**Matching a wanted electron affinity within films that contain germanium**

Among 10 films that contain germanium, the workflow searches for one with an electron affinity of 2.891 eV within 0.060 eV. The electron affinity is obtained from r2SCAN calculations in VASP 6.6.1, one candidate at a time. The following table gives the band gap of the candidates, as obtained in earlier calculations.

| candidate | crystal structure | film | band gap (eV) |
|---|---|---|---|
| SiGe(001) | C2/c | 4.8 Å, H-capped | 2.14 |
| MgGeN2(11-20) | R3m | 4.8 Å | 0.97 |
| Si2Ge(11-20) | P3m1 | 5.8 Å, H-capped | 1.75 |
| GeSiC2(100) | P-4m2 | 11.0 Å, H-capped | 2.20 |
| GeSn5C4(11-20) | R3m | 7.5 Å | 0.53 |
| HfNiGe(110) | half-Heusler | 12.3 Å | 0.15 |
| Si3Ge(010) | Pmc2_1 | 20.1 Å, H-capped | 0.77 |
| Ge5C(11-20) | P3m1 | 7.5 Å | 0.16 |
| Ga2GeS(110) | I-42d | 7.9 Å | 1.23 |
| Ag2HgGeSe4(100) | I-42m | 11.8 Å | 0.99 |

Among films that contain germanium, a larger band gap has mostly gone with a smaller electron affinity in earlier results. This trend guides the choice of candidates. The first calculation is for HfNiGe(110). Its electron affinity comes out as 4.012 eV. Since the value is too high, a candidate with a larger band gap is chosen next. This is Ga2GeS(110), whose band gap is 1.23 eV, and its result is 3.882 eV. Because the value is too high, the search turns to GeSiC2(100), which has a larger band gap (2.20 eV). The calculation gives 2.629 eV. From the last two points, a straight line predicts a band gap of roughly 2.00 eV. The nearest remaining crystal is SiGe(001), with 2.14 eV. It yields 2.929 eV. That meets the target of 2.891 eV within the tolerance, and the search stops after four runs.